We search 11 crystals that contain nitrogen for a density of 11.840 g/cm³, allowing a deviation of 0.300 g/cm³. The calculations, one candidate at a time, use PBE in the unnamed plane-wave code.

The following table shows the known mean atomic mass of all candidates.

```
candidate   structure  mean atomic mass (u)
AlGaPN           P3m1                 35.42
Lu2YAlN4          R3m                 65.23
AlGa5N6          P31m                 38.30
NbWCN            Pmm2                 75.69
ZrAlCN         P4/mmm                 36.06
HfTi2Mo3N6       P3m1                 53.84
Y2Sc6CN         Fm-3m                 47.36
HfVN2           P-6m2                 64.36
YAl3In2N6        P3m1                 40.29
HfTa2Nb2N5        R3m                 79.62
Ta2Nb3N5         R-3m                 71.07
```

Among crystals that contain nitrogen, earlier results show that the density is mostly higher when the mean atomic mass is higher, which gives us a sensible order in which to test the candidates. Our first choice is AlGaPN. Its density is 3.749 g/cm³. The result lies below the target. Following the rule of thumb, we pick a crystal whose mean atomic mass is higher, namely HfTa2Nb2N5 (79.62 u), and obtain 12.042 g/cm³. The search among the crystals is complete, since this one meets the target of 11.840 g/cm³.